### Adjusting biaxial strain in the (100) plane to reach a target mean nearest-neighbour distance for WO2F2 (Pmc2_1)

Search over biaxial strain in the (100) plane for WO2F2 (Pmc2_1): the mean nearest-neighbour distance should come to 1.8231 Å within 0.0004 Å. Calculations: rev-vdW-DF2, VASP. The available settings are -2, -1, 0, +1 and +2 %, and no runs can be made at other values.

First run at 0 %: 1.8197 Å. This is too low, but one point gives no direction. Trying −2 %, which gives 1.8234 Å. That is near enough to 1.8231 Å, so the search ends after two runs. Between the runs, an interpolation puts exactly 1.8231 Å at about −1.84 %.